## Setting the mean nearest-neighbour distance of AlInO3 (R3c) by varying the biaxial strain in the (11-20) plane

We ask at which biaxial strain in the (11-20) plane the mean nearest-neighbour distance of AlInO3 (R3c) reaches 1.951 Å, within 0.001 Å. We answer this with PBEsol calculations in GPAW. Calculations are available only at 0, +1.5, +3 and +4.5 %.

The first run, at 0 %, gives 1.938 Å. The current result is too low. It is known that stretching a crystal usually moves its atoms apart. This points to +1.5 %, which yields 1.943 Å. Fitting a straight line to the last two points gives roughly +3.9 %. The nearest setting we can use is +4.5 %. It returns 1.951 Å. The search is complete after three runs, as this result lies within the tolerance.